Calculations with SevenNet-l3i5 in SevenNet are used to locate the strain along [100] under uniaxial stress at which the mean nearest-neighbour distance of WO3 (P4/ncc) equals 1.893 Å to within 0.001 Å. Runs are available only at 0, +1.2, +2.4 and +3.6 %.

Run 1 at 0 %: 1.885 Å. The current value is too low, and stretching a crystal usually moves its atoms apart. This points to +1.2 % as the next setting. It gives 1.888 Å.

A straight line through the last two runs reaches the target at about +3.2 %. The nearest available setting, +3.6 %, gives 1.900 Å. A linear estimate from the last two runs puts the target near +2.2 %. The closest setting available is +2.4 %, and it yields 1.893 Å. The search is complete after four runs, since this value is within the tolerance.